Pressure needed for a given lattice parameter c in Ti3Sn (P6_3/mmc)

At which pressure does the lattice parameter c of Ti3Sn (P6_3/mmc) reach 4.585 Å, within 0.006 Å? Calculations with PBEsol in VASP answer this. Runs are possible only at 0, 3, 6, 9 and 12 GPa.

The search begins with a run at 0 GPa, which gives 4.697 Å.

So far the result is too high. Since pressure usually shortens the lattice parameters, the next run uses 3 GPa. The result is 4.666 Å.

A straight line through the last two runs reaches the target at about 10.8 GPa. The nearest available setting is 12 GPa. It gives 4.582 Å.

This is within the tolerance of the target, 4.585 Å. The search ends here, after three runs.